This part concerns ZnSnO3 (R3c). Using r2SCAN calculations in the unnamed code, I search for the strain along [1-100] under uniaxial stress at which its electronic permittivity is 4.35, give or take 0.01. Runs are possible only at 0, +1.5, +3 and +4.5 %, so the answer has to come from these settings.

At 0 % I get 4.32. First run: extreme setting, value too low. Remaining settings lie on one side. Run at +3 % gives 4.39. The linear estimate from the last two runs is about +1.3 %. At +1.5 %, the nearest setting I can use, the result is 4.35. This meets the target within the tolerance, so I concluded the search after three runs.

The runs described in this report are summarised below in the order they were made.

```
strain (%)  electronic relative permittivity
0                                       4.32
3                                       4.39
1.5                                     4.35
```